The aim was a lattice parameter b of 8.57 Å for Ti8CN3 (C222), within 0.01 Å, by adjusting the pressure. All runs were LDA calculations in VASP. The calculations can only be run at 0, 4, 8 and 12 GPa.

Starting at 0 GPa, I obtained 8.73 Å. So far the value had come out too high. As pressure usually shortens the lattice parameters, the sensible next step was 4 GPa, and that run gave 8.65 Å.

Fitting a straight line to the last two runs points to about 8.0 GPa. The run at 8 GPa, as close to that as the settings allow, gave 8.57 Å. That falls within the tolerance, so no further runs were needed.